This part of the data set records a search for the pressure that brings the lattice parameter b of TaNb4Ru5 (P2/m) to 3.060 Å, to within 0.002 Å, using calculations with r2SCAN in VASP. Runs can be carried out at 0, 2.5, 5 and 7.5 GPa and at no other settings.

Starting at 0 GPa, the value obtained is 3.071 Å. The value so far was too high, and since pressure usually shortens the lattice parameters, the search moved to 5 GPa, which gave 3.049 Å. According to a linear estimate based on the last two runs, the target is reached at about 2.5 GPa. The nearest available setting is 2.5 GPa, where the result is 3.060 Å. This meets the target of 3.060 Å within the tolerance, and the search stopped after three runs in total.